The target is a substitution energy of 3.731 eV, within 0.200 eV, and the candidates are 15 sulfur-doped crystals. Calculations with r2SCAN in the unnamed code are run for one of them at a time. From earlier calculations we already know the distance to the site's neighbours of every candidate. They are collected here.

```
candidate,crystal structure,defect,mean distance to neighbours (Å)
LiLa2FeO6,R-3,"S-doped, cell of 40 atoms",2.1884
Si2GeN4,Imma,"S-doped, cell of 28 atoms",2.2129
Cu2ZnSnSe4,I-4,"S-doped, cell of 40 atoms",2.3479
Ag3BiTe4,C2/m,"S-doped, cell of 24 atoms",2.8515
Ge3N4,P31c,"S-doped, cell of 28 atoms",2.3439
Zr3NbN4,Cmmm,"S-doped, cell of 32 atoms",2.4941
TiN,I4/mmm,"S-doped, +0.75% biaxial strain in the (001) plane, cell of 32 atoms",2.3149
AlAgO2,R-3m,"S-doped, cell of 52 atoms",2.2590
CaNi4O8,R-3m,"S-doped, cell of 26 atoms",2.1907
Ti5Ge3N,P6_3/mcm,"S-doped, cell of 36 atoms",2.3820
Ca3SiO,Imma,"S-doped, cell of 30 atoms",2.5962
Al5In2As4P3,R3m,"S-doped, cell of 42 atoms",2.5255
TaP,I4_1md,"S-doped, cell of 36 atoms",2.5341
AuSnSb,P2_13,"S-doped, cell of 24 atoms",2.6966
GaAlP2,R3m,"S-doped, cell of 28 atoms",2.4575
```

Earlier results for sulfur-doped crystals show that those with a larger distance to the site's neighbours mostly have a lower substitution energy, and this guides the choice. The search begins with S-doped Al5In2As4P3, whose substitution energy turns out to be 0.552 eV. Too low. The next candidate, S-doped LiLa2FeO6, has a smaller distance to the site's neighbours of 2.1884 Å and gives 3.811 eV. With this crystal the target of 3.731 eV is met, and the search ends after two runs.